We want the biaxial strain in the (001) plane at which Na2ScBiSb (P4/nmm) has a density of 4.400 g/cm³, give or take 0.008 g/cm³. To find it we run PET-OMat-S calculations with UPET. We're limited here, because the only settings available for a run are 0, +0.8, +1.6 and +2.4 %.

We start at 0 %, which gives 4.453 g/cm³. The value so far is too high, and since stretching a crystal usually lowers its density, the next setting to try is +1.6 %, which gives 4.341 g/cm³.

Drawing a straight line through the last two points puts the target near +0.76 %, so we go to +0.8 %, the closest available setting, and get 4.395 g/cm³. That is close enough, and with three runs made the search is finished.